Question: at which strain along [1-100] under uniaxial stress does the transverse strain of BaSrZrHfO6 (R-3m) reach −0.24 %, within 0.05 %? We answer this with PBEsol calculations in VASP 6.6.1. Runs can be done at -2, -1, +1 and +2 % and nowhere else. Any answer has to come from one of these settings.

At −2 %, the first calculation gives 0.54 %. The last result is too high. The relevant physics is that a crystal that is stretched in one direction usually shrinks across it. +1 % lies on the side this suggests. Its result is −0.26 %. This value is close enough to the target of −0.24 %. The search took two runs.